A target volume per atom of 10.745 Å³ for Zr2HfO6 (Immm), within 0.009 Å³, is approached by varying the pressure, with each run computed using PBEsol in VASP. No settings other than 0, 1.5, 3 and 4.5 GPa were available for the calculations.

At 1.5 GPa, a value of 10.681 Å³ is obtained.

Because pressure lowers the volume per atom and the current value was too low, 0 GPa was chosen for the next run, giving 10.742 Å³. The result falls within the tolerance, and the search was terminated at this point.